# Crystals that contain sulfur: search for a crystal with the required minimum direct gap

Which of 12 crystals that contain sulfur has a minimum direct gap of 0.5 eV, within 0.1 eV? Candidates were calculated one at a time using PBEsol+D3(BJ) in PySCF. The geometries used were taken from prior relaxations with PBE+D3(BJ).

The candidates and their known mean atomic mass were as follows.

| candidate | structure | mean atomic mass (u) |
|---|---|---|
| Ga4SeS3 | P3m1 | 56.76 |
| In8Se5S3 | P3m1 | 88.10 |
| BiSbTe2S | R3m | 123.60 |
| Al4SeS3 | P3m1 | 35.38 |
| InS | C2/m | 73.44 |
| Al2SeS | P3m1 | 41.25 |
| In4SeS3 | P3m1 | 79.30 |
| SnSeS | P2/m | 76.58 |
| Sn2SeS3 | Cm | 68.76 |
| Bi4Te3Se2S | Pm | 140.87 |
| SnS2 | P6_3mc | 60.94 |
| Ga8Se5S3 | P3m1 | 65.55 |

Among crystals that contain sulfur, earlier data showed mean atomic mass and minimum direct gap mostly moving in opposite directions: a higher mean atomic mass usually meant a smaller minimum direct gap. Candidates were picked accordingly.

1. The search started with SnSeS, which gave 0.9 eV.
2. Since the value exceeded the target, In8Se5S3 was chosen for its higher mean atomic mass of 88.10 u. The result was 0.2 eV.
3. A straight line through the last two results put the target at a mean atomic mass of about 83.16 u. Of the remaining candidates, In4SeS3 came nearest (79.30 u) and gave 0.5 eV.

The result met the target of 0.5 eV within the tolerance, so this was the crystal being sought.